Aim: find the pressure at which Ba2TiNbO6 (P4/mmm) has a density of 6.43 g/cm³ (tolerance 0.02 g/cm³). Method: AM05, run in SIESTA. Only 0, 2.5, 5, 7.5 and 10 GPa can be run, and nothing else is available.

Run 1, at 5 GPa, gives 6.61 g/cm³. As the value is too high and pressure raises the density, the search moves to 2.5 GPa. This gives 6.53 g/cm³. A straight line through the last two runs reaches the target at about -0.6 GPa. Nearest available setting is 0 GPa, which gives 6.44 g/cm³. This is close enough to 6.43 g/cm³, so the search ends here, after three runs.